Searching crystals that contain germanium for a chosen density

The task: find, among 11 crystals that contain germanium, a crystal whose density comes within 0.2 g/cm³ of 4.6 g/cm³. UPET computes one candidate after the other with PET-MAD-S 1.6.

We already know the mean atomic mass for all candidates. Here are the values.

```
candidate          mean atomic mass (u)
Si2Ge3Sn (Cc)                     65.46
Pt6Si2Ge (P31m)                  144.36
Hf2ZnGeP4 (I-4)                   77.36
TaNb3Ge2Se2 (C2)                  95.36
YGe3 (Cmcm)                       76.70
Ge3C (P-4m2)                      57.48
ZrSi5Ge4C2 (Pm)                   45.52
Cu2GeAsP (P4mm)                   61.12
Si2Ge4SnPb (Fmm2)                 84.07
GeSeS (Cc)                        61.22
Ge2SnPbAs2P2 (Cm)                 85.37
```

For crystals that contain germanium, earlier results link the two properties: where the mean atomic mass is higher, the density is mostly higher too. That pattern steers the search.

For TaNb3Ge2Se2, the first candidate, the calculation returns 9.0 g/cm³. To bring the value down, we try Cu2GeAsP, with a mean atomic mass of 61.12 u, which is lower. It returns 5.9 g/cm³. Drawing a straight line through the latest two points, we expect the target at a mean atomic mass of about 46.76 u. ZrSi5Ge4C2, with 45.52 u, is the nearest choice and returns 4.4 g/cm³. The result meets the target of 4.6 g/cm³, so this crystal is the answer.